We are given 13 crystals that contain arsenic. We look for one whose minimum direct gap equals 1.6 eV to within 0.1 eV. Each candidate is calculated separately with G0W0@PBEsol in VASP 6.6.1. Before these calculations, all structures had been relaxed with PBEsol. The table below gives the known mean atomic mass of every candidate.

| candidate | structure | mean atomic mass (u) |
|---|---|---|
| Tl3AsSe2S | Cm | 125.4 |
| Ga2AsP | Cm | 61.3 |
| AlGa2As2P | I-4m2 | 57.9 |
| AlGa2InAs4 | Pm | 72.6 |
| In3AsP2 | P3m1 | 80.2 |
| Al2Ga2SbAs3 | Fmm2 | 67.5 |
| GaInAsP | Pmm2 | 72.6 |
| AlGaSbAs | R3m | 73.3 |
| Al4SbAs2P | Pm | 51.3 |
| BAsO4 | I-4 | 25.0 |
| Al2GaSb2As | I-4m2 | 73.7 |
| AlAs | zinc blende | 51.0 |
| AlBAs2 | R3m | 46.9 |

Earlier results give us a guide for crystals that contain arsenic. In them, the mean atomic mass and the minimum direct gap mostly move in opposite directions. So a higher mean atomic mass points to a smaller minimum direct gap.

A first calculation for AlGaSbAs yields a minimum direct gap of 1.1 eV. The result falls short of the target. The next candidate should have a lower mean atomic mass. We take Al2Ga2SbAs3, whose mean atomic mass is 67.5 u, and obtain 1.3 eV. That value is too low. A lower mean atomic mass should help, so we try Ga2AsP (61.3 u). The result is 1.6 eV. The tolerance is met. We have found the crystal after three runs.